Using PBEsol in VASP, the transverse speed of sound is calculated candidate by candidate until one of the 8 crystals of two elements comes within 0.100 km/s of 4.105 km/s.

The table below lists the mean nearest-neighbour distance of each candidate, taken from earlier calculations.

| candidate | mean nearest-neighbour distance (Å) |
|---|---|
| EuB6 (Pm-3m) | 1.8523 |
| MgTl (CsCl type) | 3.1357 |
| Co3Au (Cu3Au type) | 2.5751 |
| BeTe (zinc blende) | 2.4301 |
| PbS (rock salt) | 2.9514 |
| NdB6 (Pm-3m) | 1.8345 |
| CrC (rock salt) | 2.0187 |
| Co2Ag (I4/mmm) | 2.4432 |

The choice of candidates follows a pattern seen in earlier results for crystals of two elements: a larger mean nearest-neighbour distance mostly comes with a lower transverse speed of sound. First in line is NdB6, with a transverse speed of sound of 4.770 km/s. That is too high, so a crystal with a larger mean nearest-neighbour distance comes next: CrC, with 2.0187 Å. It gives 4.653 km/s. A straight line through the last two results puts the target at a mean nearest-neighbour distance of about 2.8814 Å. Of the remaining candidates, PbS comes nearest (2.9514 Å), and it gives 2.040 km/s. The result falls short of the target. Moving to a smaller mean nearest-neighbour distance, the next candidate is BeTe (2.4301 Å), which gives 2.816 km/s. The search closes here with no crystal found, after four runs. Expected range for mean nearest-neighbour distance, from the results and the search rule: 2.0187 Å to 2.4301 Å. No candidate that is still untried lies within it. Closest result: 4.653 km/s, for CrC.